### A target longitudinal speed of sound for AlFeCo2 (Heusler) and the share of Al replaced by In that yields it

We vary the share of Al replaced by In for AlFeCo2 (Heusler). The goal is a longitudinal speed of sound of 5.8 km/s, within 0.1 km/s. The calculations use r2SCAN in the unnamed code. Only a fixed set of settings is available. These are 0, 33.3, 66.7 and 100 %.

A first run at 33.3 % gives 6.3 km/s.

The result is above the target. We do not yet know the direction. A second run at 100 % gives 5.4 km/s.

By a straight line through the last two points, the target lies at about 70 %. We run at 66.7 %, the nearest setting. This gives 5.8 km/s.

This result matches 5.8 km/s within the tolerance. So the search is complete.